This section looks among 12 crystals of space group P-3m1 for one whose Debye temperature lies within 9.0 K of 491.0 K. Each candidate was calculated in turn with PET-OMat-S in UPET 0.3.1. Earlier calculations provide the following values of the mean nearest-neighbour distance for the candidates.

```
candidate   mean nearest-neighbour distance (Å)
FeHgSb2                                    2.69
Al6Cu2Ru                                   2.51
MnFe3Co2                                   2.44
CaMg2As2                                   2.75
V3MoC2                                     2.04
BaCaLi2Sb2                                 3.03
CoNi2                                      2.47
Mn2Fe                                      2.50
Ti2VFe3                                    2.51
AlFe2Sn                                    2.52
Ti4V2CN                                    2.28
FeCo3                                      2.48
```

The choice was guided by earlier results for crystals of space group P-3m1, in which a larger mean nearest-neighbour distance mostly came with a lower Debye temperature. I began with CaMg2As2, which gave 372.2 K. This is too low, so I turned to a crystal with a smaller mean nearest-neighbour distance: CoNi2, whose mean nearest-neighbour distance is 2.47 Å. It gave 494.4 K. Its value matches the target of 491.0 K within the tolerance, so this is the crystal I was looking for.